At which strain along [11-20] under uniaxial stress does the minimum direct gap of HfSe2 (CdI2 type) reach 2.715 eV, within 0.010 eV? Calculations with PBE0 in PySCF answer this. The geometries come from an earlier relaxation with r2SCAN+D3(BJ). The possible settings are -2.4, -1.6, -0.8 and 0 %. Values between them were not calculated.

At 0 %, the first result is 2.987 eV. A result that is too high at an extreme setting leaves settings on one side only. The search therefore continued with -0.8 %. This run gave 2.902 eV. The last two runs define a straight line. It meets the target at about -2.56 %. The next run is at -2.4 %, the nearest setting. The result is 2.711 eV. This is close enough to the target. The search took three runs in all.